At what biaxial strain in the (0001) plane does the band gap of Li2Ta3NbAg2O12 (R3) come to 1.987 eV, within 0.005 eV? The runs below, done with PBEsol in VASP, answer this. Keep in mind that we can run it at -1.6, -0.8, 0, +0.8 and +1.6 %, and at no other setting.

Starting at 0 %, the result was 2.037 eV. That is too high, and from one run alone it isn't clear which way to go, so the second run was at +0.8 %. It gave 2.065 eV. Drawing a straight line through the last two results puts the target at roughly -1.43 %. The closest setting I could use was -1.6 %, and it gave 1.987 eV. This result is close enough to 1.987 eV, so no further runs are needed. The search took three runs in total.